### Locating the biaxial strain in the (111) plane at which MnHg (CsCl type) reaches a target strain normal to the plane

This section describes a search: at which biaxial strain in the (111) plane does the strain normal to the plane of MnHg (CsCl type) come to −0.89 %, within 0.20 %? The calculations were done with MACE-MPA-0, using MACE. The choice is limited to -3, -1.5, +1.5 and +3 %. Runs at other settings are not possible.

The first run, at +3 %, gives −1.69 %.

The result so far is too low, and a crystal that is stretched in a plane usually gets thinner across it. On that basis the search continues with −1.5 %, which returns 1.17 %.

A linear estimate from the last two runs puts the target near +1.7 %. We run at +1.5 %, the closest setting available, and get −0.92 %.

That is close enough to the target of −0.89 %, and the search stops after three runs.